This section looks for the pressure at which the density of AlIn2AsP2 (P3m1) comes to 4.69 g/cm³ (to within 0.03 g/cm³). The calculations use GFN1-xTB in tblite. Only the settings 0, 1.5, 3 and 6 GPa are available for calculation.

At 0 GPa, the starting point, the result is 4.39 g/cm³. So far the result is too low. Given that pressure raises the density, the setting on the side indicated is 1.5 GPa, and it yields 4.49 g/cm³. The last step went the right way but not far enough, so the next run is at 3 GPa, further on. It gives 4.59 g/cm³. The direction was right, but the step fell short, so we continue to 6 GPa. The result is 4.76 g/cm³. The target of 4.69 g/cm³ lies between the results for 3 GPa and 6 GPa, which are neighbouring settings, yet neither result falls within the tolerance. The closer of the two is 6 GPa, with 4.76 g/cm³. A straight line between the two results reaches the target at about 4.8 GPa.